The biaxial strain in the (001) plane is varied until the calculated band gap of CuPb2TeO6 (I4/m) comes within 0.01 eV of 0.67 eV. All runs use PBEsol in CP2K 2026.2. Structural relaxation preceded these calculations and was performed with r2SCAN. The admissible settings for a run are limited to -1, 0, +1 and +2 %.

Starting at 0 %, the calculation gives 0.89 eV. The result exceeds the target, but one run does not indicate the direction of change. A second run at -1 % gives 0.97 eV. Drawing a straight line through the two latest results gives about +2.8 % for the target. The run is made at +2 %, the nearest available setting, and yields 0.67 eV. The result 0.67 eV at +2 % meets the target, and the search ends after three runs.